The target is a Debye temperature of 727.03 K, with a tolerance of 30.00 K, and the candidates are 15 crystals of space group Pmm2. Their Debye temperature is calculated one by one with PBEsol in the unnamed plane-wave code. The following table collects the volume per atom of every candidate, taken from earlier calculations.

```
candidate   volume per atom (Å³)
WMoSiC                      12.7
NbMoN2                      10.3
AlGaSbAs                    25.7
TaMoN2                      10.3
Mo2SiC                      12.6
VMoN2                        9.1
In6Sb3AsP2                  30.3
Al4SbAsP2                   23.0
Si5Sn3                      24.9
HfTa2NbN4                   10.9
TaNbCN                      10.9
BaZr2SnO6                   14.5
SiSn                        26.7
NbVN2                        9.5
ZnCuAgPt                    14.2
```

Earlier results suggest a useful rule for crystals of space group Pmm2: where the volume per atom is larger, the Debye temperature is mostly lower. The search followed this rule in choosing candidates. Starting with Mo2SiC, the calculated Debye temperature is 507.39 K. The value falls short of the target, and the search therefore moves to a smaller volume per atom. For VMoN2, with a volume per atom of 9.1 Å³, the result is 872.16 K. With the result too high, HfTa2NbN4 is chosen next for its larger volume per atom of 10.9 Å³. It gives 600.74 K. With the result too low, NbVN2 is chosen next for its smaller volume per atom of 9.5 Å³. It gives 882.93 K. Since the result lies above the target, the next candidate should have a larger volume per atom. This is NbMoN2, with 10.3 Å³, and its calculation gives 742.03 K. This value meets the target within the tolerance, so this crystal is the one being looked for.